Memo: band gap requirement and candidate selection among crystals of space group Fm-3m

Target: a band gap of 3.0 eV, within 0.1 eV, among 9 crystals of space group Fm-3m. Each candidate is calculated in turn with WC in Elk. The crystal structures had been relaxed with r2SCAN before these calculations.

Already available for all candidates is the mean atomic mass, shown below.

| candidate | mean atomic mass (u) |
|---|---|
| BiF3 | 66.5 |
| Cs3Bi | 151.9 |
| Cs3As | 118.4 |
| Cs3Sb | 130.1 |
| Cs2LiLaCl6 | 62.4 |
| SbF3 | 44.7 |
| AsF3 | 33.0 |
| Sr2TaAlO6 | 47.9 |
| Cs2LiLaI6 | 117.3 |

Within crystals of space group Fm-3m, the mean atomic mass and the band gap have tended to move in opposite directions: those with a higher mean atomic mass mostly have a smaller band gap. This informs the choice. First up is SbF3, at 3.5 eV. Too high. Moving to a higher mean atomic mass, the next candidate is BiF3 (66.5 u), which gives 4.1 eV. Contrary to the trend, BiF3 moves the result away from the target. The search proceeds with mean atomic mass as a rough guide only. With the result too high, the search moves to Cs2LiLaI6, whose mean atomic mass is 117.3 u, a higher value. It yields 3.0 eV. That matches the target of 3.0 eV, and the search ends after three runs.